Selecting from films with (110) faces by ionisation energy

The question is which of 13 films with (110) faces has an ionisation energy of 7.66 eV to within 0.10 eV. The ionisation energy is obtained candidate by candidate from HSE06@PBE calculations in GPAW. Before these calculations, the structures were relaxed with r2SCAN, which is not the method used for the values themselves.

From earlier calculations, the band gap of each candidate is already known, and the values are listed below.

\begin{tabular}{lrrr}
\hline
candidate & crystal structure & film & band gap (eV) \\
\hline
LiGaSe2(110) & I-42d & 4.2 Å & 3.523 \\
TlI(110) & CsCl type & 8.9 Å & 2.313 \\
AlSb(110) & zinc blende & 6.6 Å & 0.642 \\
BaSe(110) & rock salt & 11.6 Å & 2.363 \\
AlAs(110) & zinc blende & 8.0 Å & 1.855 \\
CdSnP2(110) & I-42d & 4.2 Å & 2.030 \\
Na2Se(110) & antifluorite & 9.7 Å & 2.905 \\
CsTlICl(110) & P4mm & 13.7 Å & 3.689 \\
NaSbO2(110) & C2/c & 9.2 Å & 2.808 \\
SrF2(110) & fluorite & 12.2 Å & 7.470 \\
RbNaF2(110) & P4/mmm & 13.2 Å & 6.453 \\
MgGeP2(110) & I-42d & 4.1 Å & 2.084 \\
GaAgSe2(110) & I-42d & 6.3 Å & 2.449 \\
\hline
\end{tabular}

For films with (110) faces, earlier results indicate that the band gap and the ionisation energy mostly rise together, with a larger band gap going with a higher ionisation energy. We let this guide the search. CdSnP2(110) is calculated first, and its ionisation energy is 5.97 eV. The result is too low, so we pick RbNaF2(110), which has a larger band gap of 6.453 eV. Its calculation gives 7.26 eV. That is too low, so the next candidate should have a larger band gap: SrF2(110), with 7.470 eV, which gives 8.26 eV. After three runs, the search stops without finding the crystal it was meant to find. The rule behind the search and the values obtained so far place the wanted band gap between 6.453 eV and 7.470 eV, but no remaining candidate has a band gap in that range. Of the crystals computed, RbNaF2(110) came closest, with 7.26 eV.